SiGe3N4O2 (P1): the strain along [010] under uniaxial stress needed for a target transverse strain

Calculations with PBE in VASP determine at which strain along [010] under uniaxial stress the transverse strain of SiGe3N4O2 (P1) reaches 0.346 %, to within 0.040 %. No setting other than -1.6, -0.8, +0.8 and +1.6 % can be run.

A first calculation at −0.8 % returns 0.180 %.

It is known that a crystal that is stretched in one direction usually shrinks across it. The value so far is too low, so the search continues with −1.6 %, which yields 0.344 %.

This is within the tolerance, so the search ends.